### Choosing the share of La replaced by Sc for LaSiGe (I-4m2) to reach a set lattice parameter b

Which share of La replaced by Sc gives LaSiGe (I-4m2) a lattice parameter b of 5.4063 Å, within 0.0400 Å? To find out, we ran PBE calculations in SIESTA at several settings. Only the settings 0, 25, 50, 75 and 100 % were available for the runs.

At 50 %, the starting point, the result is 5.6594 Å. This is too high, and a single run does not show which way to go. A second run at 75 % gives 5.4062 Å. The search is therefore complete after two runs.